Using r2SCAN in VASP, we search for the biaxial strain in the (0001) plane at which CdS (wurtzite) has a phonon-limited hole mobility at 300 K in the strained plane of 20.7 cm²/(V s), to within 0.5 cm²/(V s). For the mobility, the bands were fitted to HSE06 in VASP, and the electron–phonon couplings come from a GGA in Quantum ESPRESSO. Calculations are available only at 0, +1.5, +3 and +4.5 %.

The first run, at 0 %, gives 25.8 cm²/(V s).
The first run sat at the edge of the available settings and exceeded the target. The search therefore moved inward to +3 %, where the result was 18.8 cm²/(V s).
A straight line through the two most recent points meets the target near +2.2 %. The run at +1.5 %, the nearest possible setting, yields 20.5 cm²/(V s).
This value falls within the tolerance, and no further runs are needed.